Searching crystals of space group Cmmm for a wanted formation energy

We looked for a crystal among 10 crystals of space group Cmmm whose formation energy is −0.405 eV/atom, with a tolerance of 0.100 eV/atom. Each candidate was calculated in turn with LDA in GPAW. The table below lists the mean nearest-neighbour distance of each candidate, taken from earlier calculations.

```json
[
  {"candidate": "VSi", "mean nearest-neighbour distance (Å)": 2.45},
  {"candidate": "NbAlO4", "mean nearest-neighbour distance (Å)": 1.92},
  {"candidate": "Cu3Ag", "mean nearest-neighbour distance (Å)": 2.59},
  {"candidate": "Hf2TaWO8", "mean nearest-neighbour distance (Å)": 2.01},
  {"candidate": "K2HfWF12", "mean nearest-neighbour distance (Å)": 1.97},
  {"candidate": "TiSi", "mean nearest-neighbour distance (Å)": 2.60},
  {"candidate": "CoRu", "mean nearest-neighbour distance (Å)": 2.49},
  {"candidate": "LiAg3", "mean nearest-neighbour distance (Å)": 2.79},
  {"candidate": "VMnO4", "mean nearest-neighbour distance (Å)": 1.86},
  {"candidate": "Bi4TeSeO4", "mean nearest-neighbour distance (Å)": 2.50}
]
```

Previous results for crystals of space group Cmmm suggest that the mean nearest-neighbour distance and the formation energy tend to rise together: a larger mean nearest-neighbour distance mostly means a higher formation energy. We let this guide our choice.

For NbAlO4, our first candidate, we get a formation energy of −3.171 eV/atom.

That falls short of the target. Moving to a larger mean nearest-neighbour distance, we tried Cu3Ag at 2.59 Å, which gives 0.095 eV/atom.

A straight line through the last two results puts the target at a mean nearest-neighbour distance of about 2.49 Å. Of the candidates left, CoRu comes nearest (2.49 Å), and it gives 0.445 eV/atom.

The result for CoRu is further from the target than before, which the rule of thumb did not predict. The mean nearest-neighbour distance is only part of the story, and the search goes on. Since the result is above the target, the next candidate should have a smaller mean nearest-neighbour distance. We choose Hf2TaWO8 (2.01 Å), which gives −3.106 eV/atom.

From a straight line through the last two results, the target lies at a mean nearest-neighbour distance of about 2.38 Å. The nearest candidate left is VSi, with 2.45 Å, giving −0.369 eV/atom.

Since this is within the tolerance of the target, we can stop here.